We look for a crystal among 12 crystals of space group I-42m whose volume per atom is 11.8 Å³, to within 0.8 Å³. Each candidate is calculated in turn, using PET-OMat-S in UPET.

For every candidate, the mean atomic mass is known in advance. It is listed below.

```
candidate,mean atomic mass (u)
CdCu2GeTe4,102.82
Ag2HgSiTe4,119.35
Li3NbO4,22.22
KLaTi2O6,36.97
NaLaHf2O6,61.49
MgCu2SnSe4,73.25
Mg2GaAgSe4,67.76
BaSn2PbO6,67.79
SrLi4Pb3N4,66.08
Al4Ga4P3N5,34.36
CdCu2PbTe4,119.64
Mg2InCuS4,44.40
```

For crystals of space group I-42m, earlier results link the mean atomic mass and the volume per atom. Where the mean atomic mass is higher, the volume per atom is mostly larger. This guides the selection.

First, BaSn2PbO6 is calculated. The result is 14.4 Å³. The result exceeds the target. So we choose NaLaHf2O6, whose mean atomic mass is lower at 61.49 u. Its result is 13.5 Å³. From a linear estimate through the last two points, the target lies at a mean atomic mass of about 49.59 u. Mg2InCuS4, at 44.40 u, comes closest and returns 22.4 Å³. The result for Mg2InCuS4 moved away from the target, against the rule of thumb. So mean atomic mass is not all that counts. Since the value exceeds the target, we pick Li3NbO4, with a lower mean atomic mass of 22.22 u. Its result is 11.8 Å³. This crystal fulfils the target of 11.8 Å³. The search is complete.